**Which of the films with (11-20) faces has the required ionisation energy**

Problem: find one of 12 films with (11-20) faces with an ionisation energy of 6.08 eV, allowing 0.10 eV. Calculations use SCAN in VASP, one candidate at a time. These calculations start from structures relaxed with PBEsol. For each candidate, the band gap from earlier calculations is:

```json
[
  {"candidate": "Na4H2ICl(11-20)", "crystal structure": "–", "film": "7 Å, I at the surface", "band gap (eV)": 3.88},
  {"candidate": "Si5Ge(11-20)", "crystal structure": "P3m1", "film": "7.7 Å, H-capped", "band gap (eV)": 1.47},
  {"candidate": "MgPbO3(11-20)", "crystal structure": "R3c", "film": "10.8 Å", "band gap (eV)": 1.10},
  {"candidate": "Al2SbP(11-20)", "crystal structure": "R3m", "film": "8.2 Å", "band gap (eV)": 1.08},
  {"candidate": "CdTe(11-20)", "crystal structure": "wurtzite", "film": "6.9 Å", "band gap (eV)": 2.13},
  {"candidate": "CdSiN2(11-20)", "crystal structure": "R3m", "film": "9.4 Å", "band gap (eV)": 0.57},
  {"candidate": "CdZnS2(11-20)", "crystal structure": "–", "film": "8 Å, S at the surface", "band gap (eV)": 2.62},
  {"candidate": "Zn2Cd3Se2S3(11-20)", "crystal structure": "R3m", "film": "6.1 Å", "band gap (eV)": 2.20},
  {"candidate": "BeO(11-20)", "crystal structure": "wurtzite", "film": "8.1 Å", "band gap (eV)": 6.75},
  {"candidate": "NaSbTeSe(11-20)", "crystal structure": "R3m", "film": "4.2 Å", "band gap (eV)": 1.77},
  {"candidate": "AlGaIn2N4(11-20)", "crystal structure": "R3m", "film": "5.0 Å", "band gap (eV)": 0.75},
  {"candidate": "GeSn2Te2Se(11-20)", "crystal structure": "P3m1", "film": "8.5 Å", "band gap (eV)": 0.65}
]
```

The choice is guided by a trend seen in earlier results for films with (11-20) faces: a larger band gap mostly comes with a higher ionisation energy. A first calculation, for GeSn2Te2Se(11-20), yields an ionisation energy of 4.68 eV. The result falls short of the target. We therefore choose CdZnS2(11-20), whose band gap is larger (2.62 eV), and obtain 6.41 eV. A straight line through the last two results puts the target at a band gap of about 2.24 eV. Of the remaining candidates, Zn2Cd3Se2S3(11-20) comes nearest (2.20 eV). It gives 6.04 eV. This is the required crystal. The search took three runs.